**ZrTiO4 (I-4m2): finding the biaxial strain in the (001) plane that gives the wanted mean nearest-neighbour distance**

Goal: a mean nearest-neighbour distance of 2.010 Å for ZrTiO4 (I-4m2), within 0.001 Å, by adjusting the biaxial strain in the (001) plane. Calculations: PBE, VASP. Runs are possible at 0, +1.5, +3 and +4.5 % and at no other settings.

I began with 0 % and got 1.999 Å.

The result so far is too low. Since stretching a crystal usually moves its atoms apart, I moved to +3 %, which gives 2.010 Å.

That is close enough to 2.010 Å, so I ended the search here.